We search 16 crystals of space group Pmm2 for a crystal with a density of 2.4 g/cm³, accepting deviations up to 0.3 g/cm³. Each candidate is calculated separately with SevenNet-l3i5 in SevenNet. Already available for every candidate is the mean atomic mass, listed in the following table.

\begin{tabular}{lr}
\hline
candidate & mean atomic mass (u) \\
\hline
Zn2Be2TeSe3 & 64 \\
Ca2ZrSnO6 & 39 \\
Na2Mg2SeC & 31 \\
Na3Sb & 48 \\
MgHgTeSe & 108 \\
Cu5PdSn2 & 83 \\
Ba2TiSnO6 & 54 \\
AlGaIn2Sb4 & 102 \\
BC2O & 13 \\
SiGe7 & 67 \\
Al4Co2NiIr & 60 \\
Na4Mg2SeS3 & 32 \\
ZrPd6Mo & 103 \\
Hf3GeO8 & 61 \\
BaSrHfTiO6 & 55 \\
Al5InAs6 & 58 \\
\hline
\end{tabular}

The choice of candidate follows a trend seen in earlier results for crystals of space group Pmm2: where the mean atomic mass is higher, the density is mostly higher as well.

For Hf3GeO8, with which the search opens, the result is 9.1 g/cm³. The result is above the target, so we continue with BC2O, a candidate with a lower mean atomic mass (13 u), and obtain 2.2 g/cm³. This lies within the tolerance around the target of 2.4 g/cm³, so this crystal is the one sought, found after two runs.